**Finding the biaxial strain in the (0001) plane that gives Mo2SeS3 (P3m1) a chosen minimum direct gap**

For Mo2SeS3 (P3m1), we searched for the biaxial strain in the (0001) plane at which the minimum direct gap equals 2.43 eV to within 0.03 eV, using PBE0@PBE as implemented in GPAW 26.7.0. All structures were taken from an earlier relaxation with PBE+D3(BJ). Runs could be performed only at -3, -1.5, 0, +1.5 and +3 %.

A first run at 0 % gives 2.63 eV. This lies above the target. To learn in which direction the value changes, a second run was made at -3 %, giving 2.92 eV. A straight line through the last two runs reaches the target at about +2.1 %. The nearest available setting is +1.5 %, which gives 2.43 eV. This is within the tolerance of the target, and the search ends here.